The volume per atom of CdSnSb2 (R3m) should come to 36.042 Å³, within 0.007 Å³. I searched for the strain along [1-100] under uniaxial stress that does this, using MACE-MPA-0 in MACE. The calculations can only be done at -0.75, 0, +0.75 and +1.5 %, so those are the values to pick from.

At -0.75 %, the result was 35.946 Å³. We are too low at this point. It is known that stretching a crystal usually gives it more volume. That points to +0.75 %, which gives 36.045 Å³. This lies within the tolerance of the target. The search took two runs. Between the runs, an interpolation puts exactly 36.042 Å³ near +0.705 %.